This section reports on a search among 10 crystals that contain tin for one with a band gap of 0.617 eV, with a tolerance of 0.020 eV. Each candidate is calculated in turn with SCAN in VASP. All calculations start from structures that had previously been relaxed with PBEsol.

Each candidate's mean atomic mass, known beforehand, is given in the following table.

```
candidate	mean atomic mass (u)
TiCuSn (P6_3mc)	76.71
Cu2ZnSnS4 (I-4)	54.93
SiGeSnSe6 (P2)	77.03
Y2Re4GeSnC2 (Amm2)	113.80
MoSnO5 (Pmn2_1)	42.09
WSnO5 (Pm)	54.65
SnSe2 (rutile)	92.22
GeSn2Te2Se (P3m1)	107.37
Sn2Pb2Te3Se (I4/mmm)	139.20
Zr2Hf3SnO2 (C2)	108.58
```

Within crystals that contain tin, earlier results suggest that the band gap is mostly smaller where the mean atomic mass is higher. The candidates are chosen with this in mind. The search started from Zr2Hf3SnO2, for which the calculated band gap is 0.000 eV. Because the result is too low, a candidate with a lower mean atomic mass followed, namely WSnO5 with 54.65 u. The calculated value is 0.620 eV. As this agrees with the target of 0.617 eV, the crystal in question is the one sought, found after two runs.